We look for the share of Ag replaced by Pd at which the shear modulus of Ag (fcc) reaches 39.6 GPa within 1.0 GPa, and answer this with EAM calculations in LAMMPS. Calculations are possible at 0, 25, 50, 75 and 100 % and at no intermediate or further settings.

The search begins at 75 %, where the result is 43.0 GPa.

The value is too high. With only one run we cannot tell the direction, so we try 25 % as well and obtain 36.7 GPa.

From a linear estimate through the last two runs, the target lies at about 48 %. The closest setting we can use is 50 %, which gives 39.8 GPa.

This is close enough to the target of 39.6 GPa, which ends the search after three runs.